Exercise: tuning the maximum atomic spin moment of MoO2 (P4_2/mnm) through the pressure

Exercise: find the pressure for which the maximum atomic spin moment of MoO2 (P4_2/mnm) equals 1.10 μB to within 0.01 μB. We use LDA, as implemented in VASP 6.6.1. Before these calculations, all structures had been relaxed with PBE. The allowed settings are 0, 3, 6 and 9 GPa, and no others.

The first run is at 9 GPa. It gives 1.05 μB. A first result below the target at the outermost setting leaves only one direction open. The search therefore turns to 3 GPa and finds 1.10 μB. This lies within the tolerance, so we are done.